The aim is the biaxial strain in the (100) plane that brings the density of WP2 (C2/m) to 9.12 g/cm³ within 0.03 g/cm³. The calculations use PET-OMat-S in UPET 0.3.1. Calculations are available only at -2, -1, 0, +1 and +2 %.

We begin at +1 %, which gives 8.99 g/cm³. The value so far is too low. Since stretching a crystal usually lowers its density, the next run used -1 %, which gave 9.24 g/cm³.

A straight line through the two most recent points meets the target near 0.0 %. The run at 0 %, the nearest possible setting, yields 9.12 g/cm³. This result lies within the tolerance, which ends the search after three runs.